Which of 11 crystals of space group P3m1 has a band gap of 2.27 eV, within 0.05 eV? We calculate the band gap for one candidate at a time, with HSE06@PBE in GPAW. The crystal structures were relaxed beforehand with a different method, PBEsol. The mean atomic mass of every candidate is already known. The table lists it.

```
candidate   mean atomic mass (u)
MgCdHgTe3                    120
GaBP2                         36
ZnCd2SeS2                     72
Si2Ge                         43
Al4InBN6                      26
Al2InP3                       44
Zn6TeS5                       57
GaBN2                         27
AlGa5In2P8                    53
CaZnCdO3                      44
BaGaSiH                       59
```

For crystals of space group P3m1, earlier results point one way. When the mean atomic mass is higher, the band gap is mostly smaller. That helps decide which candidate to try.

We start with GaBP2. The result is 1.01 eV. That is too low. So the next crystal should have a lower mean atomic mass. We pick Al4InBN6, with 26 u. It gives 2.28 eV. This crystal is the one that was sought, and the search stops.